## Identification of a crystal with a given surface energy among films with (11-20) faces

Calculations with SevenNet-0 in SevenNet are made, one candidate after another, to find which of 14 films with (11-20) faces reaches a surface energy of 1.2 J/m² within 0.1 J/m².

Previous calculations have established the mean nearest-neighbour distance of all candidates. The values are collected in the table that follows.

```
candidate	crystal structure	film	mean nearest-neighbour distance (Å)
SrAuBi(11-20)	P6_3/mmc	4.9 Å	2.889
TiAs(11-20)	P6_3/mmc	5.5 Å	2.485
TiWN(11-20)	P3m1	7.5 Å	2.036
AlBiO3(11-20)	R3c	10.8 Å	1.939
Al5As3P2(11-20)	R3m	8.0 Å	2.388
TiB2(11-20)	P6/mmm	9.1 Å	1.931
LuZnCuAs2(11-20)	P3m1	8.1 Å	2.522
MgScGaO4(11-20)	R3m	8.3 Å	1.952
HfTiNbN3(11-20)	P3m1	9.3 Å	2.087
ZrHfTiN3(11-20)	P3m1	6.3 Å	2.059
AlB2(11-20)	P6/mmm	6.0 Å	1.904
HfSiC2(11-20)	P3m1	6.7 Å	1.899
BeTe(11-20)	wurtzite	4.0 Å	2.367
Mn2BiSb(11-20)	P-6m2	8.4 Å	2.758
```

Earlier results for films with (11-20) faces show that those with a larger mean nearest-neighbour distance mostly have a lower surface energy. This guides the choice of candidates. For ZrHfTiN3(11-20), the first candidate, the calculation yields 2.2 J/m². This is too high, so a crystal with a larger mean nearest-neighbour distance is taken next: TiAs(11-20), whose mean nearest-neighbour distance is 2.485 Å. It gives 1.3 J/m². This value agrees with the target of 1.2 J/m² within the tolerance, so this crystal is the one sought.